Biaxial strain in the (0001) plane as a control on the strain normal to the plane of VMoN2 (P-3m1)

Using PBEsol in VASP 6.6.1, we searched for the biaxial strain in the (0001) plane giving a strain normal to the plane of -1.14 % for VMoN2 (P-3m1), to within 0.10 %. Only the settings -2.4, -1.2, +1.2 and +2.4 % were accessible to the calculations.

At -2.4 %, the first result was 1.15 %.

The result so far was too high. It is known that a crystal that is stretched in a plane usually gets thinner across it, so -1.2 % was chosen next and gave 0.56 %.

From a straight line through the last two points, the target lay at about +2.3 %. The run at +2.4 %, the nearest setting, gave -1.09 %.

It was within the tolerance, so the search stopped there.